The question is which of 15 crystals that contain caesium has a longitudinal speed of sound of 4.01 km/s, within 0.10 km/s. The longitudinal speed of sound is calculated with SevenNet-l3i5 in SevenNet 0.13.0, one candidate at a time.

Earlier calculations provide the mean nearest-neighbour distance of all candidates, as summarized below.

```
candidate	structure	mean nearest-neighbour distance (Å)
Cs2ReCl6	Fm-3m	2.69
Cs4NbAlBr12	R-3m	2.80
Cs4TlF5	C2/m	2.94
CsHf2AlS5O	Amm2	2.32
CsGaS2	C2/c	2.66
CsLiWO4	F-43m	2.08
CsKSiF6	F-43m	2.03
CsSrFe4As4	C2/m	2.53
Cs2TaNbO6	Pmm2	2.14
CsLiMoO4	F-43m	2.06
CsAlSiO4	Pnc2	1.84
Cs3KBr4	Im-3m	3.75
CsAlS2	C2/c	2.63
CsRbClF	P4mm	2.96
CsLiCrO4	F-43m	1.96
```

The choice is guided by earlier results for crystals that contain caesium: in these, a larger mean nearest-neighbour distance mostly comes with a lower longitudinal speed of sound.

For Cs2ReCl6, the first candidate, the result is 1.88 km/s.

The value is too low, which points to a smaller mean nearest-neighbour distance. The next candidate, CsAlSiO4 at 1.84 Å, gives 5.24 km/s.

From a linear estimate, the target should correspond to a mean nearest-neighbour distance of about 2.15 Å. Next is Cs2TaNbO6, whose mean nearest-neighbour distance of 2.14 Å is nearest to that, giving 4.37 km/s.

The last two results, taken along a straight line, suggest a mean nearest-neighbour distance of roughly 2.26 Å. Among the candidates left, CsHf2AlS5O with 2.32 Å is the closest match and gives 4.57 km/s.

With CsHf2AlS5O, the result moved the wrong way, a sign that the mean nearest-neighbour distance does not determine everything. The search proceeds nonetheless. A value that is too high calls for a larger mean nearest-neighbour distance, so CsAlS2, whose mean nearest-neighbour distance is 2.63 Å, is calculated next, giving 2.67 km/s.

A linear estimate from the last two results places the target near a mean nearest-neighbour distance of 2.41 Å. The closest remaining candidate is CsSrFe4As4 (2.53 Å), which yields 3.96 km/s.

The target of 4.01 km/s is met by CsSrFe4As4, at 3.96 km/s, after six runs.